Goal: among 10 crystals that contain silicon, one with a heat capacity at 300 K of 23.2 J/(K·mol of atoms), within 0.2 J/(K·mol of atoms). I run PET-OMAD-S in UPET on the candidates one after the other. Here is the mean nearest-neighbour distance of each candidate, as known from earlier work:

```
candidate         mean nearest-neighbour distance (Å)
SiS2 (Cc)                                       2.137
Si3GeO8 (Immm)                                  1.779
Mg4SiGe (P4/mmm)                                2.742
Cu2SiO3 (Cmc2_1)                                1.709
TaSiAs (P4/nmm)                                 2.596
FeSi (P2_13)                                    2.256
HfSi (Cmcm)                                     2.554
Si5Sn3 (P-43m)                                  2.465
TaSi2 (I4/mmm)                                  2.670
HfRuSi (Pnma)                                   2.532
```

Previous results for crystals that contain silicon link a larger mean nearest-neighbour distance with a higher heat capacity at 300 K in most cases, and I choose the next candidate with that in mind. Starting with TaSi2, I get a heat capacity at 300 K of 22.6 J/(K·mol of atoms). The result is below the target, so I picked Mg4SiGe, with a larger mean nearest-neighbour distance of 2.742 Å. Result: 23.3 J/(K·mol of atoms). That matches 23.2 J/(K·mol of atoms) within tolerance, so I have my crystal.